This search goes through 11 films with (100) faces one at a time, calculating the ionisation energy with HSE06 in VASP, until one reaches 6.300 eV within 0.100 eV. All structures were relaxed with PBE before these calculations.

The band gap of each candidate is already known from earlier calculations:

| candidate | crystal structure | film | band gap (eV) |
|---|---|---|---|
| Ga3Sb2P(100) | I-4m2 | 8.5 Å | 1.0 |
| ScGaO3(100) | C2/m | 12.7 Å | 5.1 |
| In3SbP2(100) | Imm2 | 8.7 Å | 1.7 |
| SiGe2(100) | Pmn2_1 | 6.0 Å, H-capped | 2.3 |
| GeO2(100) | rutile | 11.2 Å | 3.5 |
| ZnSiN2(100) | Pna2_1 | 7.9 Å | 3.3 |
| Ga3Sb2As(100) | Imm2 | 6.4 Å | 0.8 |
| InCuSe2(100) | Pmn2_1 | 6.2 Å | 1.4 |
| SiSn(100) | Pmm2 | 10.7 Å, H-capped | 1.5 |
| Ga2SbP(100) | Pmn2_1 | 8.3 Å | 1.9 |
| Al2O3(100) | C2/m | 17.4 Å | 5.9 |

The choice is guided by earlier results for films with (100) faces: in these, a larger band gap usually comes with a higher ionisation energy.

First up is SiGe2(100): its ionisation energy comes out at 5.152 eV.

Since the value falls short, we chose GeO2(100), with a larger band gap of 3.5 eV, and obtained 9.742 eV.

The value is too high, so the next candidate, ZnSiN2(100), has a smaller band gap (3.3 eV). It yields 6.359 eV.

This crystal matches the target of 6.300 eV, and the search stops.